## Matching a wanted maximum atomic spin moment across crystals of space group P6_3mc

Calculations with PBE+U in VASP, one candidate at a time, look for a maximum atomic spin moment of 4.0 μB within 0.2 μB among 12 crystals of space group P6_3mc. Each candidate's volume per atom is already known from earlier calculations:

```json
[
  {"candidate": "Li4EuLu3Sn4", "volume per atom (Å³)": 23.30},
  {"candidate": "NaMg4VO7", "volume per atom (Å³)": 12.18},
  {"candidate": "RbCrSe2O6", "volume per atom (Å³)": 16.93},
  {"candidate": "BaMn5O7", "volume per atom (Å³)": 14.06},
  {"candidate": "ZnCr3InO8", "volume per atom (Å³)": 11.50},
  {"candidate": "K6FeO4", "volume per atom (Å³)": 21.49},
  {"candidate": "LiEuPb", "volume per atom (Å³)": 28.95},
  {"candidate": "KV3F10", "volume per atom (Å³)": 16.59},
  {"candidate": "MgV3HgO8", "volume per atom (Å³)": 12.22},
  {"candidate": "Rb3K3MnO4", "volume per atom (Å³)": 21.50},
  {"candidate": "Na2Mn3RuO8", "volume per atom (Å³)": 11.85},
  {"candidate": "ScCr3CuO8", "volume per atom (Å³)": 11.09}
]
```

Previous results for crystals of space group P6_3mc mostly pair a larger volume per atom with a larger maximum atomic spin moment, and candidates are chosen accordingly.

1. Li4EuLu3Sn4 first. Its maximum atomic spin moment comes out as 6.7 μB.
2. The result is too high, which points to a smaller volume per atom. The next candidate is therefore KV3F10, with a volume per atom of 16.59 Å³, and it gives 1.9 μB.
3. By a straight line through the last two results, the target lies near a volume per atom of 19.53 Å³. K6FeO4, at 21.49 Å³, comes nearest and gives 4.1 μB.

This crystal is the one looked for, and the search ends here.